We seek the strain along the line at right angles to a shortest lattice vector under uniaxial stress at which GaIn3Te2Se2 (single layer) has a mean nearest-neighbour distance of 2.644 Å, to within 0.001 Å, and we use PBEsol in VASP 6.6.1 to find it. We can run the calculation only at -2, -1, 0, +1 and +2 %.

The search opens with a run at 0 %. It yields 2.635 Å. The value so far is too low. Since stretching a crystal usually moves its atoms apart, the next run moves to +1 %, which gives 2.639 Å. A straight line through the last two runs reaches the target at about +2.3 %. The nearest available setting is +2 %, and it gives 2.643 Å. Here the result reaches the target of 2.644 Å within the tolerance, and the search ends.